**Matching a target volume per atom within a set of crystals that contain mercury**

Which of 12 crystals that contain mercury has a volume per atom of 9.398 Å³, within 0.700 Å³? To answer this, we run r2SCAN calculations in VASP, one candidate at a time. We already know the mean atomic mass of all candidates, as the following table shows.

```json
[
  {"candidate": "Cu2HgSiTe4 (Aem2)", "mean atomic mass (u)": 108},
  {"candidate": "Be3HgO4 (I-42m)", "mean atomic mass (u)": 36},
  {"candidate": "ZnHgS2 (Cm)", "mean atomic mass (u)": 83},
  {"candidate": "ZnHg2PbS4 (R3m)", "mean atomic mass (u)": 100},
  {"candidate": "Be2HgP2 (P-3m1)", "mean atomic mass (u)": 56},
  {"candidate": "AlInHgTe2S2 (C2)", "mean atomic mass (u)": 95},
  {"candidate": "Al2HgTe4 (I-4)", "mean atomic mass (u)": 109},
  {"candidate": "Zn3HgTe2Se2 (Pmm2)", "mean atomic mass (u)": 101},
  {"candidate": "MgHg3 (Cu3Au type)", "mean atomic mass (u)": 157},
  {"candidate": "HfCuAgHgS4 (I-4)", "mean atomic mass (u)": 85},
  {"candidate": "Y3Mg3Ag2Hg (Amm2)", "mean atomic mass (u)": 84},
  {"candidate": "MgHgTe2 (P-4m2)", "mean atomic mass (u)": 120}
]
```

Earlier results show a trend for crystals that contain mercury. When their mean atomic mass is higher, their volume per atom is mostly larger as well, so I let this guide the choice.

1. The first candidate is MgHg3, and its volume per atom is 22.453 Å³.
2. Since the last value is too high, the next candidate is Zn3HgTe2Se2, with a lower mean atomic mass of 101 u. We obtain 27.179 Å³.
3. Instead of approaching the target, the result for Zn3HgTe2Se2 moves away from it. So the mean atomic mass is only part of the picture, and we carry on. To bring the result down, we look for a crystal with a lower mean atomic mass. Be3HgO4, at 36 u, gives 9.050 Å³.

The result falls within the tolerance, so this is the crystal the search is after.